Target: a volume per atom of 17.66 Å³, within 0.40 Å³, among 12 crystals that contain lutetium. Candidates are computed one by one using PBE in VASP 6.6.1. Candidates and their mean atomic mass, known beforehand:

```
candidate    structure  mean atomic mass (u)
LaLuY2O6            Cm                    59
Lu2Ga9Co3         Cmcm                    82
LuNiGe3           Cmmm                    90
LuS          NiAs type                   104
LuAlGa2Se6          R3                    82
LaLuAl2O6          R32                    46
LuCr6Ga6        P6/mmm                    70
Lu3MnFe2Sn6       Cmmm                   117
LaLu2AlO6         P3m1                    61
Lu4Ni2C5          Pmm2                    80
Lu2MnIn8        P4/mmm                   120
LuSc2BiO6          R32                    57
```

The choice is guided by earlier results for crystals that contain lutetium: where the mean atomic mass is higher, the volume per atom is mostly larger.

We start with LuSc2BiO6, which gives 13.03 Å³. Too low. Next is Lu2Ga9Co3, with the higher mean atomic mass of 82 u, giving 15.52 Å³. A straight line through the last two results puts the target at a mean atomic mass of about 103 u. Closest among those left is LuS (104 u), which gives 19.93 Å³. From a straight line through the last two points, the mean atomic mass should be near 93 u. We choose LuNiGe3, with 90 u, and obtain 17.80 Å³. The search ends with LuNiGe3: 17.80 Å³, after four runs.